At which biaxial strain in the (0001) plane does ZnGeN2 (R-3m) have a minimum direct gap of 2.49 eV, within 0.03 eV? Calculations with mBJ in VASP provide the answer. The geometries entering these calculations come from an earlier relaxation with PBEsol. The calculations can only be run at the following settings: -2.4, -1.2, 0, +1.2 and +2.4 %.

At 0 %, the starting point, the result is 2.41 eV.
This value lies below the target. One run alone does not tell us in which direction to go, so we try -2.4 % next and obtain 2.71 eV.
A straight line through the last two runs reaches the target at about -0.6 %. The nearest setting available is -1.2 %, which gives 2.56 eV.
The settings -1.2 % and 0 % are neighbours in the available range, and the target of 2.49 eV lies between their results, yet neither result falls within the tolerance. The closer of the two is -1.2 %, with 2.56 eV. A straight line between the two results reaches the target at about -0.6 %.